This search looked for a mean nearest-neighbour distance of 2.3703 Å, within 0.0300 Å, among 8 crystals of four elements. The mean nearest-neighbour distance was computed candidate by candidate with PBE in VASP. The table below gives the known mean atomic mass of every candidate.

```
candidate           mean atomic mass (u)
Sr2ZrGeO6 (Fm-3m)                  43.51
Al2In2As3P (Amm2)                  67.42
AlGaSbP (Cm)                       62.36
Cs2La2Sb2O (Imm2)                 114.74
BiSb3Te3Se3 (Cm)                  119.40
SrTiBePb2 (P4/nmm)                111.78
CaFeSO (Cmc2_1)                    36.00
SrCuBiS3 (Cmcm)                    76.05
```

For crystals of four elements, earlier results indicated that the mean nearest-neighbour distance was mostly larger when the mean atomic mass was higher. Candidates were picked on that basis.

The search began with BiSb3Te3Se3, which gave 2.9071 Å.

Above target, so the search moved to a lower mean atomic mass: Al2In2As3P (67.42 u) gave 2.4983 Å.

The last two results, joined by a straight line, pointed to a mean atomic mass of about 51.14 u. Among the remaining crystals, Sr2ZrGeO6 was closest at 43.51 u, giving 2.1185 Å.

Linear estimate of the mean atomic mass at the target: about 59.36 u. Nearest remaining candidate: AlGaSbP (62.36 u). Result: 2.4745 Å.

The search ended without a match. Based on the results so far and the rule that guided the search, the wanted crystal was expected to have a mean atomic mass between 43.51 u and 62.36 u, but no untried candidate fell in that range. The closest result was that of AlGaSbP, at 2.4745 Å.